Calculations with PW91 in SIESTA determine which pressure brings the effective hole mass of CdPbS2 (R3m) to 0.916 mₑ, within 0.020 mₑ. The crystal structures were relaxed beforehand with PBE. For this search, runs are limited to 0, 2, 4 and 6 GPa.

Run 1 is made at 0 GPa. Result: 0.980 mₑ.

Because the starting setting lies at the edge of the range and its result is too high, the remaining settings all lie on one side. Of these, 2 GPa is run next and yields 0.880 mₑ.

The search stops here without success. 0.916 mₑ falls between the results for 0 GPa and 2 GPa, which are adjacent settings, and neither comes within the tolerance. The nearest value, 0.880 mₑ, belongs to 2 GPa. Interpolating linearly gives about 1.3 GPa for the target.